Using r2SCAN in VASP, I went through 10 bromine-doped crystals one at a time to find one with a substitution energy of 1.57 eV, allowing 0.07 eV.

I started from the change in volume per atom values that earlier calculations had produced for the candidates:

| candidate | crystal structure | defect | change in volume (%) |
|---|---|---|---|
| CuI | zinc blende | Br-doped, cell of 32 atoms | -1.00 |
| NaCl | rock salt | Br-doped, cell of 32 atoms | 1.22 |
| Hg2SeS | P3m1 | Br-doped, cell of 36 atoms | 1.49 |
| MgO2 | Pa-3 | Br-doped, cell of 48 atoms | 4.36 |
| Cd3SeS2 | P3m1 | Br-doped, cell of 36 atoms | 1.75 |
| Ge2TeSe | R3m | Br-doped, cell of 28 atoms | -1.28 |
| Sn2SeS3 | Imm2 | Br-doped, cell of 24 atoms | 0.47 |
| ZnCd5Te5Se | P3m1 | Br-doped, cell of 36 atoms | 0.52 |
| ZnCdSeS | P3m1 | Br-doped, cell of 36 atoms | 1.44 |
| Ge4Te3Se | Pm | Br-doped, cell of 32 atoms | 0.76 |

For bromine-doped crystals, a larger change in volume per atom had mostly gone with a higher substitution energy in earlier results. I chose candidates with that in mind.

The search began with Br-doped Sn2SeS3, for which I got -0.18 eV. Since the value was too low, I went for Br-doped MgO2, with a larger change in volume per atom of 4.36 %. It came out at 3.90 eV. A linear estimate from the previous two results put the target at a change in volume per atom near 2.14 %. Next was Br-doped Cd3SeS2, whose change in volume per atom of 1.75 % was the closest left, and it came out at 0.77 eV. After three runs, I stopped the search with nothing found. The target was 1.57 eV. The results and the search rule put the wanted change in volume per atom between 1.75 % and 4.36 %, and no candidate left untried had a change in volume per atom there. The nearest we got was Br-doped Cd3SeS2, with 0.77 eV.